### Searching crystals of space group P6_222 for a chosen minimum direct gap

This search goes through 8 crystals of space group P6_222 to find one with a minimum direct gap of 5.8 eV, within 0.2 eV. Candidates are calculated one by one with PBE, using VASP 6.6.1.

Each candidate's formation energy is known from earlier calculations. The values are:

| candidate | formation energy (eV/atom) |
|---|---|
| MoSn2 | 0.19 |
| CO2 | -0.61 |
| SnO2 | -1.26 |
| SiO2 | -2.80 |
| SiSe2 | -0.20 |
| SiS2 | -0.39 |
| TiO2 | -3.03 |
| BeF2 | -3.26 |

Among crystals of space group P6_222, a higher formation energy mostly goes with a smaller minimum direct gap, as earlier results show. We use this to choose among the candidates.

The first calculation is for BeF2 and gives 8.1 eV.

To lower the result, we choose a higher formation energy. The candidate SiO2 (-2.80 eV/atom) gives 5.7 eV.

No further crystals need to be checked, because this result is within the tolerance. This crystal is the one that was looked for.